Screening crystals that contain platinum for a target maximum atomic spin moment

We look for a crystal among 17 crystals that contain platinum whose maximum atomic spin moment is 1.818 μB, to within 0.070 μB. Each candidate is calculated in turn, using PBE in SIESTA.

The candidates and their densities of states near the Fermi level, known from earlier calculations, are shown in the table below.

| candidate | structure | DOS within 0.2 eV of the Fermi level (states/eV per atom) |
|---|---|---|
| Fe5Co3Pt2 | R-3m | 1.2 |
| FeCoNi3Pt3 | Pmm2 | 1.2 |
| FePt | P4/mmm | 0.7 |
| FeNi6Pt | P4/mmm | 1.2 |
| FeNi4Cu2Pt | P4mm | 0.9 |
| FePtIr6 | P4/mmm | 1.2 |
| FeNi2Pt | R3m | 1.2 |
| Co2PdPt | Pmmm | 1.2 |
| FePd2Pt | Pmmm | 0.9 |
| Fe2Ni3Pt3 | Cmmm | 0.8 |
| MnNi3Pt3Ru | P4mm | 1.2 |
| CoNi2Pt | R3m | 1.3 |
| Ni3Pt | Cmmm | 1.6 |
| Co2Ni4PdPt | Pmmm | 1.5 |
| MnCoPdPt | Pmm2 | 0.8 |
| LaGa2FePt | I-4m2 | 0.9 |
| Co2PtRh | R-3m | 1.2 |

Within crystals that contain platinum, the densities of states near the Fermi level and maximum atomic spin moments from earlier results mostly move in opposite directions. A higher density of states near the Fermi level thus points to a smaller maximum atomic spin moment. This guides which candidate is tried next. The search begins with FePt, which gives a maximum atomic spin moment of 3.049 μB. The value is above the target. The next candidate needs a higher density of states near the Fermi level. Fe5Co3Pt2 has 1.2 states/eV per atom and gives 2.940 μB. Too high, so we move to a higher density of states near the Fermi level. The candidate is Ni3Pt, at 1.6 states/eV per atom. The calculation yields 0.771 μB. A straight line through the last two results puts the target at a density of states near the Fermi level of about 1.4 states/eV per atom. Of the crystals left, CoNi2Pt comes nearest with 1.3 states/eV per atom, and it gives 1.821 μB. This matches the target of 1.818 μB within the tolerance. It is the crystal that was sought.